## Searching crystals that contain zinc for a target maximum atomic spin moment

For 12 crystals that contain zinc, the question is which one has a maximum atomic spin moment of 7.1 μB, give or take 0.2 μB. The maximum atomic spin moment of each candidate is calculated in turn with PBE+U in VASP 6.6.1. For each candidate, the volume per atom is already known from earlier calculations:

```
candidate             volume per atom (Å³)
Sr3V2ZnO9 (P-3m1)                     12.2
Zn3FeBiO6 (Cm)                        13.3
VZn4InO7 (P6_3/mmc)                   12.5
MgZnCr2O6 (R3)                        10.3
NaVZnF6 (P4_2nm)                      12.9
Eu2Zn10Ir3 (P4/mbm)                   17.9
Ca3MnZnO6 (R-3c)                      11.9
Eu2MnZn4 (P4/nmm)                     21.9
KMnZnF6 (Imma)                        15.9
Zn3FeGe2O8 (P2_1/c)                   11.7
V3ZnAg4O8 (C2/m)                      12.9
Gd2Mg9Zn8Os4 (I-42m)                  20.1
```

Earlier results for crystals that contain zinc show that those with a larger volume per atom mostly have a larger maximum atomic spin moment. This guides the choice of candidates. First in line is MgZnCr2O6, with a maximum atomic spin moment of 2.1 μB. Since the value is below the target, a candidate with a larger volume per atom is chosen: Eu2Zn10Ir3, at 17.9 Å³. Its result is 6.7 μB. With the result too low, Gd2Mg9Zn8Os4 follows, having a larger volume per atom of 20.1 Å³. It gives 7.0 μB. For Gd2Mg9Zn8Os4, the result of 7.0 μB meets the target. In total, three runs were needed.